Finding the biaxial strain in the (110) plane that gives Ca2SiO4 (I4/mmm) a chosen volume per atom

At which biaxial strain in the (110) plane does the volume per atom of Ca2SiO4 (I4/mmm) come to 10.56 Å³, within 0.03 Å³? The following runs with vdW-DF-cx in SIESTA settle this. Runs are limited to -1, 0, +1 and +2 %, and no other setting can be chosen.

The search begins with a run at +2 %, which gives 11.07 Å³. The next run uses 0 %. It was chosen because the value so far is too high and because stretching a crystal usually gives it more volume. The result is 10.72 Å³.

The linear estimate from the last two runs is about -0.9 %, so the next run is at -1 %, the nearest available setting. It gives 10.55 Å³. That is close enough to 10.56 Å³ to fall within the tolerance, and the search stops after three runs.